### Screening crystals of space group Pm by effective electron mass

We want a crystal among 10 crystals of space group Pm whose effective electron mass is 0.155 mₑ to within 0.010 mₑ. Each candidate is calculated separately with PBEsol in VASP. Known band gaps from earlier calculations, one per candidate:

| candidate | band gap (eV) |
|---|---|
| Mg3Zn5Te8 | 1.48 |
| Sc2AlGa4InAs8 | 0.48 |
| HfSiSn2O8 | 1.90 |
| YScGa2N4 | 1.70 |
| Al4Ga2Sb3As3 | 0.39 |
| AlGaInP3 | 1.24 |
| MgZnCd2TeS3 | 1.12 |
| MgScGaSnN4 | 1.22 |
| MgSc2In2CdO8 | 1.64 |
| Mg2Ge5SnO8 | 1.03 |

The choice follows a trend from earlier results for crystals of space group Pm: where the band gap is larger, the effective electron mass is mostly larger as well.

The search starts with Sc2AlGa4InAs8, which yields 0.068 mₑ. This is too low, so the next candidate has a larger band gap: MgZnCd2TeS3, at 1.12 eV. It gives 0.152 mₑ. With this result, the crystal fits the target of 0.155 mₑ, and no further candidates are needed. The search took two runs.